I ran HISS in the unnamed plane-wave code to find the biaxial strain in the (001) plane at which CdO (rock salt) reaches a density of 8.20 g/cm³. The tolerance was 0.01 g/cm³. Any run would have to use one of -1.6, -0.8, 0, +0.8 and +1.6 %.

I started at 0 %. That gives 8.33 g/cm³. The current value is too high. The relevant fact here is that stretching a crystal usually lowers its density. Following it, the next setting is +0.8 %. That run gives 8.26 g/cm³. A linear estimate through the last two runs points to about +1.49 %. +1.6 % is the nearest setting available, and it gives 8.20 g/cm³. This is close enough to 8.20 g/cm³. The search ends after three runs.